Finding the pressure that gives CsPbI2Cl (Pmmm) a chosen minimum direct gap

For CsPbI2Cl (Pmmm), the task is to find the pressure at which the minimum direct gap equals 2.366 eV to within 0.004 eV. The runs below are PBE calculations done in Quantum ESPRESSO. The runs can only be made at the following settings: 0, 1, 2, 3 and 4 GPa.

As a starting point, we take 0 GPa. The result is 2.446 eV. The first run used a setting at one end of the range, and its value came out too high. Only settings on one side remain, so the next run uses 2 GPa. It gives 2.388 eV. A linear estimate from the last two runs puts the target near 2.8 GPa. The nearest setting we can use is 3 GPa. It gives 2.373 eV. The last step went the right way but not far enough. The next run goes further, to 4 GPa, and gives 2.363 eV. That is close enough to 2.366 eV, and no further runs are needed. For exactly 2.366 eV, interpolation between the runs gives a setting of about 3.70 GPa.